We search 10 crystals of space group Cm for one with a minimum direct gap of 2.055 eV, within 0.070 eV. One candidate at a time is calculated with PBE in GPAW 26.7.0. The crystal structures were relaxed beforehand with a different method, PBEsol. The mean atomic mass is known for all candidates and is given below.

| candidate | mean atomic mass (u) |
|---|---|
| ZnPbS2 | 84 |
| MgZnPb3Te5 | 135 |
| AlGaIn4P6 | 62 |
| Li3AuH4O4 | 24 |
| Al2AsN | 36 |
| Mg3In2GeO8 | 36 |
| In2SiSnO7 | 44 |
| Sn2Pb8Te5Se5 | 146 |
| In2Sb2Te3S3 | 95 |
| Ga4Sb2AsP | 79 |

The choice is guided by earlier results for crystals of space group Cm. In these, the crystals with a higher mean atomic mass mostly have a smaller minimum direct gap. Starting with AlGaIn4P6, we obtain 1.064 eV. The result is below the target. The next choice is a crystal with a lower mean atomic mass: Li3AuH4O4, at 24 u. It gives 2.918 eV. Linear estimate: a mean atomic mass of about 42 u. Nearest candidate left: In2SiSnO7, with 44 u. Result: 2.041 eV. This crystal meets the target of 2.055 eV within the tolerance. The search ends here, after three runs.